**Finding the strain along [11-20] under uniaxial stress at which MoSe2 (R3m) reaches a given minimum direct gap**

Problem: find the strain along [11-20] under uniaxial stress for which the minimum direct gap of MoSe2 (R3m) equals 1.583 eV within a tolerance of 0.005 eV. Calculations use AK13 in VASP. All structures had been relaxed with HSE06+D3 before these calculations were made. Consider only -3, -2, -1 and 0 %, since runs at any other setting are not possible here.

We begin at 0 % and obtain 1.549 eV. At the outermost setting the value is too low. The remaining candidates all lie on one side, and the next is -2 %. This run gives 1.625 eV. The line through the two most recent results meets the target at roughly -0.9 %. Rounded to an available setting, this is -1 %, giving 1.586 eV. Since this agrees with the target 1.583 eV within the tolerance, the search stops here.